This section determines, by PET-OMat-S calculations in UPET, the biaxial strain in the (110) plane that brings the density of ZrHfAs3Se (P4mm) to 7.906 g/cm³ with a tolerance of 0.020 g/cm³. Runs may be carried out at 0, +1, +2 and +3 %, and at no other settings.

The search begins at +1 %, where the value is 8.021 g/cm³. It is known that stretching a crystal usually lowers its density. With the present value too high, the search therefore moves to +3 %, which returns 7.788 g/cm³. On a linear estimate from the two most recent runs, the target lies near +2.0 %. A run at +2 %, the nearest available setting, gives 7.904 g/cm³. This run, at +2 %, gives 7.904 g/cm³, which is close enough to 7.906 g/cm³. The search took three runs.